In this part I wanted to find out which of 13 single layers has an electron affinity of 3.96 eV, within 0.05 eV. I calculated the electron affinity for one candidate at a time with rev-vdW-DF2 in Quantum ESPRESSO. Earlier calculations give the band gap for every candidate. I list them below.

```
candidate,band gap (eV)
GeSnPI,1.094
BaSnF4,4.023
GaS,2.476
PdPt3S8,1.243
Sc2Ge2Se5,0.979
CdCl2,3.794
PdSeO3,1.091
Ga2Se5,1.399
CdSnCl4,2.993
As3H5O10,3.325
PbCl2,3.043
CrWO6,0.203
Bi2Te3,1.004
```

Earlier results for single layers show that those with a larger band gap mostly have a smaller electron affinity. I used this to guide my choice. I began the search with PdPt3S8 and obtained 5.28 eV. The value was too high. I therefore picked GaS, with a larger band gap of 2.476 eV, and got 3.98 eV. So this is the crystal I was searching for, and I stopped at this point.